Finding the thickness of a hydrogen-capped film with (001) faces at which SiGe (Pmma) reaches a target electron affinity

The task is to find the thickness of a hydrogen-capped film with (001) faces at which SiGe (Pmma) has an electron affinity of 3.51 eV, to within 0.02 eV. Calculations with HSE06@PBE, performed in GPAW, provide the answer. The crystal structures had been relaxed with PBE before these calculations. Runs are available at 5.6, 11.2, 16.8 and 22.4 Å and at no other settings.

The first run, at 22.4 Å, gives 3.56 eV.

An initial value above the target, obtained at the limit of the range, left settings on only one side to try. Next was 11.2 Å: 3.38 eV.

The target is bracketed by the runs at 11.2 Å and 22.4 Å. A run at 16.8 Å, which lies between them, gives 3.52 eV.

This agrees with the target of 3.51 eV within the tolerance, which concludes the search after three runs.